Target: a mean nearest-neighbour distance of 2.6820 Å, within 0.0080 Å. The candidates are 15 crystals that contain platinum. We run EAM calculations in LAMMPS, one crystal after another. Each candidate comes with a known mean atomic mass, shown here.

```
candidate              mean atomic mass (u)
TiCuPt (half-Heusler)                 102.2
FeNi2Pt2 (Imm2)                       112.7
CoNiPt2 (Cmmm)                        126.9
Ni2PdPt2 (Imm2)                       122.8
FeCo3Pt4 (P-4m2)                      126.6
Co2Ni6Pd3Pt (Pmm2)                     82.0
AlPt (CsCl type)                      111.0
NiPt3W (Cm)                           165.6
FeCoNiPt (P4mm)                        92.1
Fe2Ni5Pt (Pmmm)                        75.0
Ta2Pt (I4/mcm)                        185.7
Cu4AgPt (Pm)                           92.9
CoNi9Pt2 (P4/mmm)                      81.4
FeNiPdPt (P4/mmm)                     104.0
FeCoPt2 (Cmmm)                        126.2
```

In earlier results for crystals that contain platinum, candidates whose mean atomic mass is higher mostly have a mean nearest-neighbour distance that is larger. We rely on this when choosing.

For FeNi2Pt2, the first candidate, we get 2.4807 Å.

The value falls short. Ta2Pt has a higher mean atomic mass, namely 185.7 u. We calculate it and get 2.6825 Å.

The result is close enough to the target. So this crystal is the one we wanted.